**Finding the biaxial strain in the (001) plane at which AlGa2As3 (Imm2) reaches a target volume per atom**

Goal: find the biaxial strain in the (001) plane that gives AlGa2As3 (Imm2) a volume per atom of 23.163 Å³, to within 0.030 Å³. Method: PBEsol in VASP 6.6.1. The setting is limited to a fixed set. It can take -0.8, 0, +0.8 and +1.6 %, and nothing in between.

We start at 0 %. The result is 22.771 Å³. We try +0.8 % next, because the value is too low and stretching a crystal usually gives it more volume. The run gives 22.962 Å³.

The last two runs define a straight line. It meets the target at roughly +1.64 %. At +1.6 %, the nearest setting, we get 23.148 Å³. The result lies within the tolerance, so the search is over.

Table of runs, in the order made:

```
strain (%)  volume per atom (Å³)
0                         22.771
0.8                       22.962
1.6                       23.148
```